## Adjusting pressure to obtain a given density for Co3PtSiS2 (R-3m)

This section determines the pressure at which Co3PtSiS2 (R-3m) attains a density of 9.180 g/cm³, within 0.050 g/cm³, using PET-OMat-S calculations carried out in UPET 0.3.1. Calculations are available at 0, 5, 10, 15 and 20 GPa and at no other settings.

The search opens with a run at 10 GPa, which gives 8.754 g/cm³.

With the current result too low, the next step follows from the fact that pressure raises the density. That step is 20 GPa, and its value is 9.186 g/cm³.

Since this falls within the tolerance, the search is complete.

Between the calculated points, interpolation gives about 19.86 GPa as the setting for exactly 9.180 g/cm³.